## Finding the biaxial strain in the (100) plane that gives Ge3Sn (P-4m2) a desired mean nearest-neighbour distance

Calculations with optB88-vdW in VASP 6.6.1 are used to determine the biaxial strain in the (100) plane at which Ge3Sn (P-4m2) reaches a mean nearest-neighbour distance of 2.56 Å, allowing a deviation of 0.01 Å. Calculations are available only at -1, 0, +1 and +2 %, so the answer can be given only in terms of these settings.

The first run, at 0 %, gives 2.58 Å. The present value is too high. Given that stretching a crystal usually moves its atoms apart, the appropriate step is towards −1 %, and the run at that setting returned 2.56 Å. With this value inside the tolerance, the search is complete, having taken two runs in total.